This section follows a search for the pressure that brings the change in volume per atom of YSe (rock salt) to −4.10 %, with a tolerance of 0.10 %, based on PBEsol runs in GPAW 26.7.0. Runs are available at 1, 2, 3 and 4 GPa and at no other settings, which means the setting in question can only be one of these.

The first run, at 3 GPa, gives −3.14 %. Being too high, this value calls for a second run to settle the direction, made at 2 GPa and giving −2.15 %.

A linear estimate from the last two results places the target near 4.0 GPa. The closest setting available is 4 GPa, where the value is −4.08 %. Since the value is within the tolerance, the search ends at this run, having used three runs in total.